# Finding the pressure that gives LaSb (rock salt) the wanted lattice parameter a

Goal: find the pressure at which the lattice parameter a of LaSb (rock salt) is 6.4319 Å, give or take 0.0040 Å. The calculations are done with AM05 in SIESTA. Only a fixed set of settings is available for runs, namely 0, 0.5, 1 and 2 GPa.

Our first run is at 0 GPa, with a result of 6.4677 Å. We know that pressure usually shortens the lattice parameters. With the current value too high, that points toward 0.5 GPa, which comes out at 6.4506 Å.

The last two runs, joined by a straight line, point to about 1.05 GPa. So we take 1 GPa, the closest available setting, which gives 6.4321 Å. This is close enough to the target of 6.4319 Å, which ends the search after three runs.